# Setting the density of ZnCdW2O8 (P2) by variation of biaxial strain in the (001) plane

Using PBEsol in VASP, runs on ZnCdW2O8 (P2) are made at several values of biaxial strain in the (001) plane until the density comes to 8.12 g/cm³, within 0.02 g/cm³. It should be recorded that runs were possible at -3, -2, -1 and 0 % and at no other settings.

The series began at 0 %, with a result of 7.91 g/cm³. Given that stretching a crystal usually lowers its density, a value that is too low indicates on which side the next setting should lie. Accordingly, -1 % was chosen and gave 8.00 g/cm³. According to a linear estimate based on the last two runs, the target lies at about -2.3 %. The nearest possible setting is -2 %, and it gave 8.09 g/cm³. Since the last step did not go far enough, -3 % was tried next. The result was 8.18 g/cm³. No available setting gives a result within the tolerance. The two settings on either side of the target of 8.12 g/cm³ are -3 % and -2 %, and the closer of them is -2 %, which gave 8.09 g/cm³. Linear interpolation between their results indicates a setting of about -2.3 %.